This page records a search for the share of I replaced by F that brings the density of NaI (rock salt) to 3.8 g/cm³ (tolerance 0.1 g/cm³), using PET-OMAD-S in UPET 0.3.1. I have 0, 25, 50, 75 and 100 % to choose from when setting up runs, and nothing in between.

I began with 25 % and got 3.5 g/cm³. The result is too low. I made a second run at 0 % to find the direction, and it gives 3.8 g/cm³. This lies within the tolerance, which ends the search after two runs.